Finding the biaxial strain in the (001) plane that gives SrCaTi2O6 (I-42m) a target density

The task is to find the biaxial strain in the (001) plane at which SrCaTi2O6 (I-42m) has a density of 4.56 g/cm³, within 0.01 g/cm³. Calculations with MACE-MPA-0 in MACE 0.3.16 provide the answer. For this task, you pick your runs from -3.6, -2.4, -1.2 and 0 % and from nothing else.

The first run, at 0 %, gives 4.46 g/cm³. So far the result is too low. We know that stretching a crystal usually lowers its density. This tells us which side to search, and the next run uses −1.2 %, which gives 4.53 g/cm³. The direction is right and the step too small. A run at −3.6 %, further on, gives 4.67 g/cm³. Between −3.6 % and −1.2 % the value crosses the target, so −2.4 % comes next. It gives 4.60 g/cm³. None of the available settings works. The results for −2.4 % and −1.2 % enclose the target of 4.56 g/cm³, and both lie outside the tolerance. Of the two, −1.2 % comes closest with 4.53 g/cm³. A linear estimate places the target at about −1.7 %.

Here are all the runs so far, listed in the order in which they were done.

```
strain (%)  density (g/cm³)
0                      4.46
−1.2                   4.53
−3.6                   4.67
−2.4                   4.60
```